We search for the strain along [111] under uniaxial stress at which the band gap of NaF (rock salt) reaches 6.36 eV within 0.01 eV, computing each run with PBE+D3 in CP2K 2026.2. Runs are possible only at -1, 0, +1 and +2 %, and the search therefore stays within this set.

Starting at 0 %, we find 6.44 eV. This is too high, and one run does not show which way to go, so we make a second run at +1 %. It gives 6.40 eV. A straight line through the two latest runs points to about +2.0 %. The closest available setting, +2 %, returns 6.36 eV. The value falls within the tolerance. We stop the search.